We look for the strain along [100] under uniaxial stress that brings the volume per atom of Y3Sc2InN6 (P2/m) to 12.95 Å³. A deviation of 0.01 Å³ is allowed. The method is PBEsol, in VASP. Runs are possible only at -1.5, -0.75, 0, +0.75 and +1.5 %.

The calculation at 0 % comes first. It gives 13.01 Å³. So far the value is too high. Since stretching a crystal usually gives it more volume, we move to −1.5 %. The result is 12.90 Å³. From the last two runs, a straight line puts the target at about −0.82 %. The nearest setting is −0.75 %. There we get 12.95 Å³. The value lies within the tolerance, so we stop.